## Searching among crystals of three elements for a crystal with a chosen elastic constant C12

This search looks among 13 crystals of three elements for an elastic constant C12 of 29.89 GPa within 7.00 GPa. Each candidate is calculated in turn with LDA in the unnamed plane-wave code. Earlier calculations already provide volume per atom for all candidates, summarised in this table.

```
candidate     structure  volume per atom (Å³)
ScInO3              R-3                  11.8
LaCo2Ge            R-3m                  16.8
Mn4FeCo3         P4/mmm                  10.6
Zn5CdSe6           P3m1                  22.4
Li8SnO6          P6_3cm                   9.3
Al2AsP             P3m1                  21.1
PtGeAs     half-Heusler                  18.0
HfWN2             P-6m2                  10.6
NaNO3              R-3c                  11.2
ZrPCl              P3m1                  22.0
InPS4               I-4                  22.6
Sc2SeO2           I-4m2                  15.4
Al3InN4           Pm-3m                   9.4
```

Guiding the choice is a rule from earlier results for crystals of three elements: as volume per atom rises, elastic constant C12 mostly falls.

Starting with Al3InN4, the calculation gives 169.47 GPa. Since the result is above the target, Al2AsP is chosen next for its larger volume per atom of 21.1 Å³. Its result is 53.33 GPa. Since the result is too high, InPS4 is chosen next for its larger volume per atom of 22.6 Å³, and it gives 10.09 GPa. From the last two results, a straight line points to a volume per atom of about 21.9 Å³. Closest to that is ZrPCl, with 22.0 Å³, which gives 23.35 GPa. Here the result is within the tolerance around the target 29.89 GPa, so this is the crystal sought.